Screening films that contain iron for a target surface energy

This search identifies, among 13 films that contain iron, a crystal whose surface energy equals 1.56 J/m² within 0.03 J/m², calculating one candidate at a time (CHGNet 0.3.0, the chgnet package). Earlier calculations give the mean nearest-neighbour distance of each candidate:

| candidate | crystal structure | film | mean nearest-neighbour distance (Å) |
|---|---|---|---|
| FeSi(001) | P2_13 | 4.4 Å | 2.2741 |
| FeNi3(111) | Cu3Au type | 8.1 Å | 2.4653 |
| MnFe6(001) | C2/m | 11.3 Å | 2.4032 |
| FePd(110) | P4/mmm | 5.7 Å | 2.5965 |
| HfFeGe(10-10) | P-62m | 11.2 Å | 2.5438 |
| FeRu(110) | CsCl type | 10.5 Å | 2.4864 |
| FeNi(100) | C2/m | 8.2 Å | 2.4865 |
| FeSe(10-10) | NiAs type | 13.3 Å | 2.5091 |
| CaFe2As2(101) | I4/mmm | 7.5 Å | 2.4503 |
| FeCoPt(11-20) | P3m1 | 5.3 Å | 2.4295 |
| FeNiB2(010) | Amm2 | 8.6 Å | 1.9457 |
| Fe3CoB2(110) | Fmm2 | 7.2 Å | 2.0103 |
| FeGe(10-10) | P6/mmm | 14.3 Å | 2.4158 |

Earlier results show that films that contain iron with a larger mean nearest-neighbour distance mostly have a lower surface energy. The selection follows this trend.

FePd(110) is tried first, with a surface energy of 1.00 J/m².

The result falls short of the target. Next is FeSi(001), with a smaller mean nearest-neighbour distance of 2.2741 Å, which yields 1.10 J/m².

To raise the result, the next candidate has a smaller mean nearest-neighbour distance: Fe3CoB2(110) at 2.0103 Å, yielding 1.47 J/m².

The linear estimate is a mean nearest-neighbour distance of about 1.9461 Å. FeNiB2(010), whose mean nearest-neighbour distance is 1.9457 Å, comes nearest and gives 1.54 J/m².

This is the crystal sought, found after four runs.